# The minimum direct gap of Al2GaInN4 (P3m1) as a function of strain along [0001] under uniaxial stress

For Al2GaInN4 (P3m1), we seek the strain along [0001] under uniaxial stress giving a minimum direct gap of 2.15 eV, with a tolerance of 0.02 eV, from GLLB-SC calculations carried out in GPAW 26.7.0. Structural relaxation had been carried out with PBE before the present calculations. Calculations are available only at 0, +1, +2 and +3 %.

We begin at +2 %, which gives 2.03 eV. Since the result falls short of the target and the direction of change is not yet known, a second run follows at 0 %, yielding 2.27 eV. Drawing a straight line through the last two results gives about +1.0 % for the target. At +1 %, the nearest setting available, the result is 2.16 eV. The result meets the target of 2.15 eV within the tolerance, ending the search after three runs.